### Searching crystals of three elements for a specified band gap

Which of 15 crystals of three elements has a band gap of 2.4 eV, within 0.2 eV, is determined by calculating the band gap of one candidate at a time with G0W0@PBEsol in VASP. The crystal structures had been relaxed beforehand with PBE. The table below gives the known mean atomic mass of every candidate.

| candidate | structure | mean atomic mass (u) |
|---|---|---|
| HfGeO4 | Pc | 52.52 |
| Ga4As3P | Amm2 | 66.83 |
| LaAlO3 | R-3c | 42.78 |
| AlGaO3 | R3c | 28.94 |
| SrZrO3 | cubic perovskite | 45.37 |
| Al3BN4 | P-43m | 18.47 |
| SrSnO3 | cubic perovskite | 50.87 |
| Zn3HgS4 | P3m1 | 65.62 |
| GaInP2 | P-4m2 | 61.62 |
| ScInO3 | P6_3/mmc | 41.55 |
| GaAgO2 | P6_3/mmc | 52.40 |
| GaAl3N4 | P-43m | 25.84 |
| ZnCdTe2 | P3m1 | 108.25 |
| RbClO4 | F-43m | 30.82 |
| AlBiO3 | R3m | 56.79 |

Among crystals of three elements, a higher mean atomic mass has in earlier results mostly gone with a smaller band gap, and the choice is made accordingly.

The search begins with ScInO3, which gives 3.4 eV.

The result is too high. The next candidate therefore has a higher mean atomic mass: SrSnO3, at 50.87 u, which gives 2.4 eV.

The result agrees with the target of 2.4 eV within the tolerance, and this crystal is therefore the one that was sought.